For InCuAg2 (P3m1), the biaxial strain in the (0001) plane is sought that yields a strain normal to the plane of -1.424 %, with a tolerance of 0.200 %. Answers are obtained from PBEsol calculations carried out with GPAW 26.7.0. Calculations could be carried out only at -1.5, -0.75, +0.75 and +1.5 %.

The search starts at -1.5 % and returns 1.605 %. The current value is too high. As a crystal that is stretched in a plane usually gets thinner across it, the appropriate next setting is +0.75 %, for which the calculation returned -0.782 %. From a linear estimate through the last two points, the target is expected near +1.36 %. We therefore run at +1.5 %, the closest available setting, and obtain -1.440 %. The value thus meets the target of -1.424 % within the stated tolerance, and the search ends here after three runs.